The question was which of 15 crystals that contain oxygen had a band gap of 0.472 eV, within 0.100 eV. We calculated the band gap one candidate at a time, with PBE in ABINIT. The geometries came from an earlier relaxation with PBEsol.

The mean atomic mass of every candidate was already known and was listed as follows.

```json
[
  {"candidate": "NaRhO2", "structure": "R-3m", "mean atomic mass (u)": 39.5},
  {"candidate": "ZnCO3", "structure": "R-3c", "mean atomic mass (u)": 25.1},
  {"candidate": "Ba2CaWO6", "structure": "I4/m", "mean atomic mass (u)": 59.5},
  {"candidate": "Si2SnS3O3", "structure": "P1", "mean atomic mass (u)": 35.5},
  {"candidate": "ScAgO2", "structure": "P6_3/mmc", "mean atomic mass (u)": 46.2},
  {"candidate": "CaZn2CdO4", "structure": "Amm2", "mean atomic mass (u)": 43.4},
  {"candidate": "AgNO3", "structure": "R3c", "mean atomic mass (u)": 34.0},
  {"candidate": "Na2ZrMoO6", "structure": "R3", "mean atomic mass (u)": 32.9},
  {"candidate": "CuO", "structure": "wurtzite", "mean atomic mass (u)": 39.8},
  {"candidate": "Sc2Ti2O7", "structure": "Fd-3m", "mean atomic mass (u)": 27.1},
  {"candidate": "LiNO3", "structure": "R-3c", "mean atomic mass (u)": 13.8},
  {"candidate": "Au8SO3", "structure": "P-42m", "mean atomic mass (u)": 138.0},
  {"candidate": "SrBi2O6", "structure": "P-31m", "mean atomic mass (u)": 66.8},
  {"candidate": "K2TaNbO6", "structure": "P4/mmm", "mean atomic mass (u)": 44.8},
  {"candidate": "ScZnGaO4", "structure": "R3m", "mean atomic mass (u)": 34.9}
]
```

The choice was guided by earlier results for crystals that contain oxygen, where those with a higher mean atomic mass mostly had a smaller band gap.

1. We started with ZnCO3, which gave 3.786 eV.
2. It was too high, so we went for a crystal with a higher mean atomic mass. That was Au8SO3, at 138.0 u, and it came out at 0.415 eV.

So this was the crystal we had been looking for.